At which biaxial strain in the (0001) plane does the density of HfSnS4 (P-3m1) reach 5.43 g/cm³, within 0.01 g/cm³? This question is answered by calculations with PET-OMat-S+D3(BJ) in UPET 0.3.1. Runs are available at -1.2, 0, +1.2 and +2.4 % and at no other settings.

A first calculation is made at +1.2 %. The result is 5.25 g/cm³. Because the current value is too low and stretching a crystal usually lowers its density, the setting is moved accordingly. The run at 0 % gives 5.33 g/cm³. From the last two runs, a linear estimate gives about -1.5 %. The next run is made at -1.2 %, the setting closest to it, with the result 5.43 g/cm³. The result falls within the tolerance, and the search stops after three runs.